For AlCdAsSe (R3m), the density is to be brought to 5.286 g/cm³ within 0.030 g/cm³ by choosing the share of Al replaced by Ga. Runs use PBEsol in VASP. No setting other than 0, 33.3, 66.7 and 100 % can be run.

Starting at 0 %, the value comes out at 4.836 g/cm³. Since the first run sat at the edge of the available settings and its value was too low, the remaining settings all lie on one side. Of these, 66.7 % is tried next and gives 5.302 g/cm³. The result is within the tolerance. The search is complete after two runs. Exactly 5.286 g/cm³ would lie at roughly 64.4 %, by interpolation between runs.